We have 12 crystals of space group P4/mmm and want one whose formation energy is -2.03 eV/atom, give or take 0.09 eV/atom. The formation energy is calculated with r2SCAN+rVV10 in VASP, one candidate at a time. From previous calculations we know the mean nearest-neighbour distance for every candidate. Here they are:

| candidate | mean nearest-neighbour distance (Å) |
|---|---|
| SrMgSe2 | 2.965 |
| NbVMo2 | 2.724 |
| ZrTaSi2 | 2.613 |
| SrMgS2 | 2.842 |
| LaMgNO | 2.335 |
| SrMgO2 | 2.396 |
| MgSnSe2 | 2.879 |
| Ba2TiSnO6 | 2.170 |
| Sn2TeSe | 3.081 |
| ZrHfN2 | 2.270 |
| HfNbC2 | 2.269 |
| SrMgTe2 | 3.185 |

For crystals of space group P4/mmm, past results suggest that a higher formation energy usually comes with a larger mean nearest-neighbour distance. We pick candidates with that in mind.

The first candidate is Sn2TeSe, and it gives -0.33 eV/atom.

To bring the value down to the target, we chose a crystal with a smaller mean nearest-neighbour distance, namely LaMgNO at 2.335 Å. The result is -2.01 eV/atom.

That matches the target of -2.03 eV/atom, so this crystal is our answer and the search is done.